# Search over pressure for a chosen band gap of SiO2 (P4_12_12)

This section looks for the pressure that gives SiO2 (P4_12_12) a band gap of 5.55 eV, within 0.01 eV. All runs use PBEsol in VASP 6.6.1. Calculations are available only at 0, 1.5, 3 and 6 GPa.

The first run is at 6 GPa. It gives 5.77 eV. The first run used an extreme setting. Its value was too high. Only settings on one side remain. The next run uses 3 GPa. It gives 5.71 eV. The value moved toward the target but did not reach it. A run further on, at 0 GPa, gives 5.55 eV. This is within the tolerance. The search ends here.